## Finding the biaxial strain in the (010) plane that gives Mg2Zn3O5 (Imm2) the wanted density

For Mg2Zn3O5 (Imm2), we search for the biaxial strain in the (010) plane that gives a density of 4.392 g/cm³ within 0.010 g/cm³, calculating each setting with PBEsol in VASP. Keep in mind that calculations are available only at -3, -1.5, 0, +1.5 and +3 %, so the answer has to be one of these settings.

The calculation at +1.5 % comes out at 4.473 g/cm³. So far the result is too high. Recall that stretching a crystal usually lowers its density. Following that, we try +3 % next and obtain 4.395 g/cm³. The result lies within the tolerance, and we are done.